Using LDA in GPAW 26.7.0, we searched for the biaxial strain in the (010) plane that brings the density of AlGaSbP (Pmm2) to 4.233 g/cm³, with a tolerance of 0.010 g/cm³. Our runs are restricted to -2, -1, 0, +1 and +2 %, which means any answer must come from among these points.

We began at 0 % and obtained 4.353 g/cm³.

Since stretching a crystal usually lowers its density, and the value found so far was too high, the search shifted to +2 %, where the result was 4.231 g/cm³.

Since this is within the tolerance, the search was complete.

Exactly 4.233 g/cm³ would, on interpolating between the runs, be reached at about +1.97 %.